Which of the 13 crystals of three elements has a Fermi velocity of 8.142 ×10⁵ m/s, within 0.200 ×10⁵ m/s, is found by calculating candidates in turn with PW91 in FLEUR. The crystal structures had been relaxed with PBE beforehand. The mean atomic mass is already known for each candidate and is listed below.

```json
[
  {"candidate": "FeNi2Pt (P3m1)", "mean atomic mass (u)": 92.1},
  {"candidate": "CuAgSn2 (P-3m1)", "mean atomic mass (u)": 102.2},
  {"candidate": "Cr2BiP (P-6m2)", "mean atomic mass (u)": 86.0},
  {"candidate": "In2SbN (P-4m2)", "mean atomic mass (u)": 91.4},
  {"candidate": "NaTiS2 (R-3m)", "mean atomic mass (u)": 33.7},
  {"candidate": "AlAuTe2 (R-3m)", "mean atomic mass (u)": 119.8},
  {"candidate": "TiAl2Ni (P3m1)", "mean atomic mass (u)": 40.1},
  {"candidate": "CaCoO2 (P4/mmm)", "mean atomic mass (u)": 32.8},
  {"candidate": "NiAuSn2 (P-3m1)", "mean atomic mass (u)": 123.3},
  {"candidate": "CuIrW2 (Pmm2)", "mean atomic mass (u)": 155.9},
  {"candidate": "NiPtGe (I-4m2)", "mean atomic mass (u)": 108.8},
  {"candidate": "In2TeSe (P4/mmm)", "mean atomic mass (u)": 109.1},
  {"candidate": "MnZnPd2 (Pmmm)", "mean atomic mass (u)": 83.3}
]
```

Within crystals of three elements, earlier results show that candidates with a higher mean atomic mass mostly have a higher Fermi velocity. The next candidate is chosen accordingly.

The search begins with CaCoO2, which gives 2.663 ×10⁵ m/s. The last result is too low, so the next candidate has a higher mean atomic mass: NiPtGe, with 108.8 u. It gives 8.199 ×10⁵ m/s. The tolerance is met, and the search ends with this crystal.